The aim is to find, among 13 crystals of space group Cm, one with an effective hole mass of 4.06 mₑ, within 0.10 mₑ. Candidates are calculated one after another with PBEsol in VASP. The band gap of each candidate is known from earlier calculations:

```
candidate,band gap (eV)
YGa2N3,1.2
Mg6Se5S,2.6
Mg5TeSe2S2,1.7
AlIn2As3,0.3
Al2In3P5,1.1
Sc4AlGa3In2N10,0.9
Y2AlGaN4,1.3
Zn5Cd3S8,1.5
Sc2Al3BN6,2.8
Al2In4As5P,0.4
Zn3CdTeSeS2,0.4
Al2GaP2N,0.4
Zn3HgS4,1.1
```

Earlier results for crystals of space group Cm show that those with a larger band gap mostly have a larger effective hole mass. This guides the choice of the next candidate.

First comes Zn3HgS4, with an effective hole mass of 0.36 mₑ. That is too low, so the next candidate has a larger band gap: Sc2Al3BN6, with 2.8 eV. It gives 4.00 mₑ. That settles it: this is the crystal that was looked for.